## Finding the pressure that gives NiPdSiGe (Pm) a desired mean nearest-neighbour distance

At which pressure does the mean nearest-neighbour distance of NiPdSiGe (Pm) come to 2.3513 Å, within a tolerance of 0.0020 Å? To answer this, a series of WC calculations was run in SIESTA 5.4.2. Calculations are available only at 0, 3, 6 and 9 GPa, so the answer can be given only in terms of these settings.

The search begins at 0 GPa, where the calculation yields 2.3742 Å. The present value is too high. Given that pressure usually brings the atoms closer together, the appropriate step is towards 3 GPa, and the run at that setting returned 2.3615 Å. A linear estimate from the two latest runs gives about 5.4 GPa for the target, and the nearest available setting, 6 GPa, produces 2.3511 Å. The result is thus within the tolerance, which concludes the search after three runs.